# Dependence of the volume per atom of NbAlO4 (P2_12_12) on biaxial strain in the (100) plane

Sought: the biaxial strain in the (100) plane that gives NbAlO4 (P2_12_12) a volume per atom of 10.192 Å³ ± 0.010 Å³. Method: PBEsol. Program: VASP. Calculations are available only at -1, -0.5, 0, +0.5 and +1 %.

At 0 %, the calculation yields 10.140 Å³.

It is known that stretching a crystal usually gives it more volume. As the value so far is too low, the search continued with +0.5 %. The result was 10.188 Å³. This meets the target: at +0.5 %, the value is 10.188 Å³. The search took two runs.